### Crystals that contain beryllium: selection by band gap

To identify which of 14 crystals that contain beryllium had a band gap of 4.41 eV within 0.20 eV, the candidates were calculated individually with LDA in Quantum ESPRESSO. Before these calculations, the structures were relaxed with r2SCAN.

The mean atomic mass of each candidate was already known and is listed in the following table.

| candidate | structure | mean atomic mass (u) |
|---|---|---|
| BaBe2Sb2 | I4/mmm | 79.77 |
| La2BeSb2S | P-6m2 | 93.74 |
| Zn2BeS3 | P3m1 | 39.33 |
| Mg3Be2CdTe6 | Cm | 80.75 |
| Be5CdTe6 | P31m | 76.92 |
| La2BeSb2Te | P-6m2 | 109.66 |
| Be3CdSeS3 | Amm2 | 39.32 |
| BeAu | P2_13 | 102.99 |
| BeO | wurtzite | 12.51 |
| BeReN2 | P6_3/mmc | 55.81 |
| BeSiN2 | Pca2_1 | 16.28 |
| BeSiN2 | I-42d | 16.28 |
| Mg4BeCdTe6 | Cm | 82.02 |
| Zn2BeSe2S | Imm2 | 54.96 |

Earlier results for crystals that contain beryllium showed that those with a higher mean atomic mass mostly had a smaller band gap, and this guided the choice of candidates. Starting with BeO, the calculation gave 7.66 eV. The value lay above the target, so the search moved to a higher mean atomic mass. For BeReN2, with 55.81 u, the calculation gave 0.00 eV. A straight line through the last two results put the target at a mean atomic mass of about 30.88 u. Of the candidates left, Be3CdSeS3 came nearest, at 39.32 u, and it gave 1.49 eV. The value lay below the target, so the search moved to a lower mean atomic mass. For BeSiN2 (Pca2_1), with 16.28 u, the calculation gave 4.52 eV. This result identified the crystal that had been sought, after four runs.